Finding the biaxial strain in the (11-20) plane at which MoSe2 (P6_3/mmc) reaches a target minimum direct gap

The minimum direct gap of MoSe2 (P6_3/mmc) is to reach 1.33 eV, within 0.01 eV, by a suitable choice of biaxial strain in the (11-20) plane. Calculations with rVV10 in the unnamed plane-wave code find it. Runs are possible only at -1.5, 0, +1.5 and +3 %.

At +1.5 %, the first run gives 1.27 eV. One run below the target fixes no direction, so a second is made at 0 %, giving 1.31 eV. Right direction, but not far enough. Going on to -1.5 % gives 1.33 eV. This is within the tolerance, and the search stops here, after three runs.